We want to find, among 10 crystals that contain hafnium, a crystal with a density of 5.6 g/cm³, allowing 0.1 g/cm³ either way. The density is calculated one candidate after another with r2SCAN in VASP 6.6.1. Each candidate is listed below together with its mean atomic mass, which is known beforehand.

| candidate | structure | mean atomic mass (u) |
|---|---|---|
| Ba3HfSn2O9 | P4/mmm | 64.8 |
| Mg4HfSnO8 | P2/m | 37.3 |
| Hf3NiSi4 | Pm | 88.3 |
| HfTiVN3 | P-3m1 | 53.2 |
| HfNi4AsP | Cmmm | 74.2 |
| HfNi2PtSi4 | Pm | 75.4 |
| HfTiNb2O8 | Pm | 45.0 |
| HfSiC2 | P-4m2 | 57.6 |
| Sr2HfPbO6 | C2/m | 65.7 |
| HfVIr2O8 | C222 | 61.8 |

The search is guided by a trend seen in earlier results for crystals that contain hafnium. In these, the ones with a higher mean atomic mass mostly have a higher density as well.

We start with Ba3HfSn2O9, for which the calculation gives 7.6 g/cm³. The value lies above the target, so the next candidate should have a lower mean atomic mass. We take HfTiNb2O8, with 45.0 u, and obtain 6.4 g/cm³. We are above the target and therefore move to a lower mean atomic mass. For Mg4HfSnO8, at 37.3 u, we find 5.6 g/cm³. The result meets the condition, so this is the crystal sought, found after three runs.